The search covers 10 sheets that contain hafnium. Its aim is a band gap of 0.844 eV, within 0.040 eV. Each step is one calculation with PBE+D3(BJ) in GPAW.

Earlier calculations provide the mean nearest-neighbour distance for all candidates. The table gives them.

| candidate | form | mean nearest-neighbour distance (Å) |
|---|---|---|
| ZrHfVSe6 | 2 layers | 2.681 |
| HfS2 | 5 layers | 2.543 |
| HfTiSe2S2 | 3 layers | 2.496 |
| Hf2SeS3 | single layer | 2.564 |
| HfO2 | 3 layers | 2.111 |
| Hf3Te3Se2S | single layer | 2.694 |
| HfTe2 | 4 layers | 2.872 |
| Hf3TiS8 | 3 layers | 2.485 |
| ZrHfSe6 | single layer | 2.558 |
| ZrHf2Se3S3 | single layer | 2.586 |

The choice of candidate follows a rule for sheets that contain hafnium. In earlier results, a larger mean nearest-neighbour distance mostly came with a smaller band gap. The calculation for HfS2 comes first. Its band gap is 1.002 eV. The target is lower. Hence Hf2SeS3 is tried, whose mean nearest-neighbour distance is larger at 2.564 Å. Its value is 0.834 eV. This crystal meets the target of 0.844 eV. The search ends here.